This section searches 9 crystals of space group I-42m that contain sulfur for a density of 4.26 g/cm³, within 0.05 g/cm³. Calculations are done individually with SevenNet 0.13.0, using SevenNet-0. Candidates and their known mean atomic masses:

```
candidate,mean atomic mass (u)
Ba3Sr3Pb2SO,113.73
ZnCu2GeS4,49.17
ZnAg2PbS4,77.07
ZnAg2GeS4,60.25
CoAg2SnS4,65.20
ZnAg2SnS4,66.01
Cu2HgSnS4,71.83
FeAg2SnS4,64.82
ZnAg2SiS4,54.68
```

Earlier results for crystals of space group I-42m that contain sulfur show that those with a higher mean atomic mass mostly have a higher density. This guides the choice of candidates.

First run: FeAg2SnS4, with a density of 4.65 g/cm³. Too high. Moving to a lower mean atomic mass, the next run is ZnCu2GeS4 (mean atomic mass 49.17 u), with a result of 4.28 g/cm³. This meets the target of 4.26 g/cm³, so the search ends with this crystal after two runs.